# Matching a wanted minimum direct gap within a set of crystals that contain sulfur

Among 8 crystals that contain sulfur, one with a minimum direct gap of 1.82 eV, within 0.06 eV, is sought. Calculations with HLE17 in VASP are run one candidate at a time. The crystal structures were relaxed beforehand with another method, HSE06+D3. The following table lists the candidates with their mean atomic mass, known beforehand.

```
candidate    structure  mean atomic mass (u)
WS2                R3m                 82.65
Bi2Te2S           R-3m                141.04
Mg2Ga2Te2S3      P-3m1                 59.94
ZrS2         CdI2 type                 51.78
H3C4S           P2_1/c                 10.39
P2Te2S            R-3m                 69.84
SnS2              R-3m                 60.94
SnS2            P6_3mc                 60.94
```

Among crystals that contain sulfur, a higher mean atomic mass mostly goes with a smaller minimum direct gap. This follows from earlier results and guides the search.

For SnS2 (P6_3mc), the first candidate, the calculated minimum direct gap is 2.10 eV. The value exceeds the target. WS2, whose mean atomic mass is higher at 82.65 u, is calculated next. It gives 1.83 eV. This is the crystal we were looking for. No more candidates are needed.